Candidates from a set of 11 films with (110) faces are calculated in turn, with PBEsol in VASP 6.6.1, until one has an ionisation energy within 0.07 eV of 5.07 eV.

Values of the band gap from earlier calculations are given below for all candidates.

```
candidate     crystal structure                     film  band gap (eV)
CuInS2(110)               I-42d                    9.7 Å          0.665
CdTe(110)           zinc blende                   11.4 Å          1.311
LiI(110)                      –  10 Å, Li at the surface          3.579
Sc4InN5(110)             I4/mmm                    4.5 Å          1.083
ZnTe(110)           zinc blende                   17.2 Å          1.572
LiAlH4(110)               P-43m                   14.2 Å          3.257
ZnCl2(110)                I-42d                    7.8 Å          3.819
RbBr(110)             rock salt                   19.4 Å          3.781
Ga2SbP(110)                   –    9 Å, P at the surface          0.345
GaCuS2(110)               I-42d                    3.8 Å          2.242
GaAlP2(110)               I-42d                    3.9 Å          1.958
```

In earlier results for films with (110) faces, the band gap and the ionisation energy mostly rise together: a larger band gap comes with a higher ionisation energy. The search uses this. The first candidate is Ga2SbP(110). Its ionisation energy comes out as 4.87 eV. Since the value is too low, the search moves to a larger band gap. CuInS2(110), with 0.665 eV, gives 5.14 eV. CuInS2(110) gives 5.14 eV and satisfies the requirement. In total, two runs were made.